Search over biaxial strain in the (11-20) plane for a target strain normal to the plane in ZnCd3Se2S2 (R3m)

Calculations with PBEsol in VASP were run to find the biaxial strain in the (11-20) plane that brought the strain normal to the plane of ZnCd3Se2S2 (R3m) to 1.57 % within 0.30 %. Runs were restricted to -3, -1.5, +1.5 and +3 %.

Run one was done at -3 % and gave 3.34 %.

It was known that a crystal that is stretched in a plane usually gets thinner across it. As the current value was too high, the search moved to -1.5 %, which gave 1.61 %.

The tolerance was met, and the search ended here.